Target: a maximum atomic spin moment of 1.92 μB, with a tolerance of 0.10 μB, from a pool of 14 films with (11-20) faces. We calculate candidates one by one with PBE in VASP.

Here is the mean nearest-neighbour distance of each candidate, as found in earlier calculations.

```
candidate       crystal structure                   film  mean nearest-neighbour distance (Å)
FeNiPt(11-20)                P3m1                  5.3 Å                               2.4502
Ni(11-20)                     hcp                  6.2 Å                               2.3947
AlCoCu(11-20)                P3m1                  5.3 Å                               2.4048
MnTe(11-20)             NiAs type                  8.4 Å                               2.7675
CoPd(11-20)                  R-3m                  8.0 Å                               2.5098
Mn2BiSb(11-20)              P-6m2                  4.2 Å                               2.6787
AlCoAg(11-20)                P3m1                  5.6 Å                               2.4508
Co2Rh(11-20)            CdI2 type                  5.2 Å                               2.4198
NiPd(11-20)                  R-3m                  6.7 Å                               2.5170
MnFeSe2(11-20)              P-3m1                  7.6 Å                               2.4717
Ta2VN3(11-20)                   –  9 Å, V at the surface                               2.1175
AlCo(11-20)                  R-3m                  8.1 Å                               2.4383
DyGa2(11-20)               P6/mmm                  4.3 Å                               2.7447
CoAg(11-20)               WC type                  9.5 Å                               2.4915
```

In earlier results for films with (11-20) faces, the maximum atomic spin moment was mostly larger where the mean nearest-neighbour distance was larger. This tells us which candidate to try next.

For FeNiPt(11-20), the first candidate, the maximum atomic spin moment is 3.06 μB. Too high, which points to a smaller mean nearest-neighbour distance. Ni(11-20), at 2.3947 Å, gives 0.74 μB. From the last two results, a straight line gives a mean nearest-neighbour distance of about 2.4229 Å. Closest among the rest is Co2Rh(11-20) at 2.4198 Å, which gives 1.95 μB. That matches the target 1.92 μB within the tolerance, so this is the crystal we wanted.